### Tuning the density of TaNbN (Cm) by strain along [100] under uniaxial stress

Runs with MACE-MPA-0 in MACE are used to find the strain along [100] under uniaxial stress at which TaNbN (Cm) reaches a density of 11.61 g/cm³. A deviation of up to 0.01 g/cm³ is accepted. The runs are limited to -0.8, 0, +0.8 and +1.6 %.

The first run, at 0 %, gives 11.64 g/cm³. The value so far is too high. We know that stretching a crystal usually lowers its density. This points to +0.8 % as the next setting. It gives 11.61 g/cm³. This is within the tolerance of the target, 11.61 g/cm³. The search ends here, after two runs.